Finding the pressure that gives CsKCr4As4 (C2/m) a set volume per atom

We want the pressure at which the volume per atom of CsKCr4As4 (C2/m) reaches 19.917 Å³, within 0.070 Å³. PBE calculations in VASP answer this. The runs exist for 0, 1, 2, 3 and 4 GPa, and for no other settings.

Run one uses 0 GPa and yields 20.999 Å³. Our current result is too high. Because pressure lowers the volume per atom, we choose 2 GPa next. That run gives 20.251 Å³. We draw a straight line through the last two results. It hits the target near 2.9 GPa. We run at 3 GPa, the closest setting, and get 19.933 Å³. This lies within the tolerance of the target, so the search ends.